Targeting a specified minimum direct gap in GaInP2 (R3m) through control of biaxial strain in the (0001) plane

Calculations with PBE, performed in VASP, are used to determine the biaxial strain in the (0001) plane at which the minimum direct gap of GaInP2 (R3m) equals 0.66 eV to within 0.01 eV. Within this study, a crystal can be evaluated at -2, -1, 0, +1 and +2 % only.

Starting at 0 %, one obtains 0.60 eV. The result lies below the target. To establish which way to proceed, the calculation is repeated at −1 %, with the result 0.64 eV. The direction of the last step was correct, but its size was insufficient. At −2 %, further along, the result is 0.66 eV. The target of 0.66 eV is thereby met within the tolerance, and the search stops here.